The aim here is to find the share of Co replaced by Ru that gives LuCo3B2 (P6/mmm) a mean nearest-neighbour distance of 2.249 Å, within 0.006 Å. I ran the calculations with PBE in SIESTA. The available settings are 0, 16.7, 50, 83.3 and 100 %. No runs are possible between or beyond these values.

My first run was at 83.3 %. It gave 2.294 Å. The result lies above the target, but one run says nothing about the direction, so I added a run at 16.7 %. That gave 2.215 Å. A straight line through the last two runs reaches the target at about 45 %. The nearest setting available is 50 %, and it gave 2.253 Å. Since this lies within the tolerance, no further runs were needed. The search took three runs in total.